We determine, through calculations with PBE in VASP, the biaxial strain in the (100) plane at which the strain normal to the plane of BaTeCNCl (P2_1/m) equals 1.9 % within 0.2 %. Runs were possible at -2.4, -1.2, +1.2 and +2.4 % and at no other settings, which limits the question to these points.

We begin at +1.2 %, which yields −0.8 %.

The value so far was too low. Because a crystal that is stretched in a plane usually gets thinner across it, the next run used −2.4 %, which gave 1.9 %. That is close enough to the target of 1.9 %, and the search is complete after two runs.